# Selecting crystals that contain indium by formation energy

For 12 crystals that contain indium, the question is which one has a formation energy of -0.412 eV/atom within 0.100 eV/atom. Runs use LDA with GPAW, one crystal at a time.

For each candidate, the mean nearest-neighbour distance is known from earlier calculations:

```json
[
  {"candidate": "InCdPS (R3m)", "mean nearest-neighbour distance (Å)": 2.49},
  {"candidate": "AlGaIn2As4 (Pmm2)", "mean nearest-neighbour distance (Å)": 2.49},
  {"candidate": "In2Ge2O5 (P-3m1)", "mean nearest-neighbour distance (Å)": 2.21},
  {"candidate": "ScInO3 (P6_3/mmc)", "mean nearest-neighbour distance (Å)": 2.06},
  {"candidate": "Sc3InC (Pm-3m)", "mean nearest-neighbour distance (Å)": 2.41},
  {"candidate": "GaIn7As8 (Pm)", "mean nearest-neighbour distance (Å)": 2.56},
  {"candidate": "NbInO4 (P2/c)", "mean nearest-neighbour distance (Å)": 1.93},
  {"candidate": "AlInTe3 (P6_3/mmc)", "mean nearest-neighbour distance (Å)": 2.75},
  {"candidate": "InCuTe2 (P4/mmm)", "mean nearest-neighbour distance (Å)": 2.85},
  {"candidate": "LuIn3 (Cu3Au type)", "mean nearest-neighbour distance (Å)": 3.15},
  {"candidate": "Al2InP2N (I-4m2)", "mean nearest-neighbour distance (Å)": 2.19},
  {"candidate": "YInO3 (R32)", "mean nearest-neighbour distance (Å)": 2.15}
]
```

Earlier results for crystals that contain indium show that those with a larger mean nearest-neighbour distance mostly have a higher formation energy. This trend guides the choice of candidates, and it applies only to crystals that contain indium.

The first candidate is InCuTe2, with a formation energy of -0.020 eV/atom. This is too high, so a crystal with a smaller mean nearest-neighbour distance is next: AlInTe3, with 2.75 Å. It gives -0.165 eV/atom. Drawing a straight line through the last two results gives a mean nearest-neighbour distance near 2.58 Å. GaIn7As8, with 2.56 Å, is the closest left and gives -0.217 eV/atom. The next candidate, InCdPS, has a smaller mean nearest-neighbour distance of 2.49 Å and gives -0.451 eV/atom. This matches the target of -0.412 eV/atom within the tolerance, so the crystal is the one looked for.